Target for this search: a volume per atom of 10.36 Å³, within 0.20 Å³, among 10 crystals of space group R-3m that contain carbon. The candidates are calculated one by one with r2SCAN in the unnamed code. The candidates and their known values of the mean atomic mass are listed below.

```
candidate	mean atomic mass (u)
Sn4C3O	66
Ta2Nb3C5	70
Mn4C3O	34
Gd2C	109
NbAlC2	36
HfWC2	97
HfTiCN	63
V2CN	32
SiC4	15
Ti2CO	31
```

Previous results for crystals of space group R-3m that contain carbon point to a common tendency, namely that a higher mean atomic mass mostly accompanies a larger volume per atom. This informs the choice.

1. The search began with HfTiCN. Its volume per atom came out as 10.98 Å³.
2. The result exceeds the target. The next candidate is therefore NbAlC2, whose mean atomic mass is lower at 36 u. Its result was 10.48 Å³.

The result matches the target of 10.36 Å³, so this is the crystal that was looked for. The search took two runs.